Using VASP 6.6.1 with PBE, the formation energy is calculated for one candidate at a time, to find which of 11 crystals that contain tungsten has a value of -1.92 eV/atom, within 0.09 eV/atom.

The mean nearest-neighbour distance of each candidate is already known from earlier calculations and is listed in the table below.

```json
[
  {"candidate": "Ta3NbWMo3 (Cmm2)", "mean nearest-neighbour distance (Å)": 2.7717},
  {"candidate": "CaMgWMoO8 (I-4)", "mean nearest-neighbour distance (Å)": 1.8995},
  {"candidate": "In3W (Fm-3m)", "mean nearest-neighbour distance (Å)": 3.0436},
  {"candidate": "InCuW2O8 (P2)", "mean nearest-neighbour distance (Å)": 1.9112},
  {"candidate": "WMoB2 (I4_1md)", "mean nearest-neighbour distance (Å)": 2.1037},
  {"candidate": "Na2WSe4 (P-62m)", "mean nearest-neighbour distance (Å)": 2.6670},
  {"candidate": "Ru3W2 (R-3m)", "mean nearest-neighbour distance (Å)": 2.7454},
  {"candidate": "Co3AgW2 (R-3m)", "mean nearest-neighbour distance (Å)": 2.5386},
  {"candidate": "Ru2W (P-3m1)", "mean nearest-neighbour distance (Å)": 2.6173},
  {"candidate": "WSiAs (P4/nmm)", "mean nearest-neighbour distance (Å)": 2.5795},
  {"candidate": "TiAl2Co2W (Imm2)", "mean nearest-neighbour distance (Å)": 2.5092}
]
```

For crystals that contain tungsten, previous calculations suggest that a larger mean nearest-neighbour distance usually goes together with a higher formation energy. The search made use of this trend.

The first calculation is for Ta3NbWMo3 and gives -0.08 eV/atom. The result lies above the target, so WMoB2 is tried next, as its mean nearest-neighbour distance is smaller (2.1037 Å). It gives -0.45 eV/atom. Since the result is above the target, a crystal with a smaller mean nearest-neighbour distance is chosen next. This is CaMgWMoO8, whose mean nearest-neighbour distance is 1.8995 Å, and it gives -2.43 eV/atom. The last two results give a straight line. The target lies at a mean nearest-neighbour distance of about 1.9521 Å. Of the candidates left, InCuW2O8 is closest (1.9112 Å). It gives -1.77 eV/atom. At this point the search has to end. The results so far, read together with the rule we followed, point to a mean nearest-neighbour distance somewhere between 1.8995 Å and 1.9112 Å, but there is no candidate left to try in that interval. Of the four runs, the one for InCuW2O8 came nearest, giving -1.77 eV/atom.